# Searching among crystals that contain tin for a given minimum direct gap

The task is to find, among 10 crystals that contain tin, a crystal whose minimum direct gap is 1.398 eV to within 0.060 eV. Each candidate is calculated in turn with GLLB-SC, using GPAW. Before these calculations, all structures were relaxed with a different method, PBE+D3(BJ). To guide the choice, the table below lists the mean atomic mass of each candidate, which is already known.

```
candidate,mean atomic mass (u)
ZnSnSe2 (R3m),86
HfSn3Se4S4 (Pm),82
PtSnSe2S2 (P2/m),89
ZrHfSn2S8 (P3m1),64
Pt2SnS6 (P-31m),78
HfSn3SeS7 (P3m1),70
Sn3SeS5 (Cm),66
TiSnS4 (P3m1),49
ZrSnS4 (P3m1),56
SnO (Pmn2_1),67
```

The choice of candidates is guided by earlier results for crystals that contain tin, in which a higher mean atomic mass mostly comes with a smaller minimum direct gap. The calculation for HfSn3SeS7, our first candidate, yields 2.011 eV. The result lies above the target. Following the rule of thumb, we pick a crystal whose mean atomic mass is higher, namely HfSn3Se4S4 (82 u), and obtain 1.399 eV. This crystal is therefore the one we were looking for, and the search ends here.